# Picking from crystals with the zinc-blende structure the crystal closest to a target band gap

Target: a band gap of 0.67 eV, give or take 0.06 eV. Candidates: 9 crystals with the zinc-blende structure. Method: revTPSS in VASP, one crystal per run. The crystal structures were relaxed beforehand with r2SCAN, a different method from the one used here.

The mean atomic mass of every candidate is already known:

```
candidate,mean atomic mass (u)
GaAs,72
HgSe,140
ZnS,49
InP,73
CsSb,127
InSb,118
SiSn,73
InAs,95
GeC,42
```

In earlier results for crystals with the zinc-blende structure, mean atomic mass and band gap mostly move in opposite directions: a higher mean atomic mass, a smaller band gap. That tells us where to look.

1. First candidate: InSb. Its band gap comes out at 0.00 eV.
2. The result is below the target, so we move to a lower mean atomic mass. InAs has 95 u and gives 0.00 eV.
3. Since that is too low, we pick a crystal with a lower mean atomic mass, namely GaAs at 72 u. It gives 0.65 eV.

That fits, so the search stops with this crystal after three runs.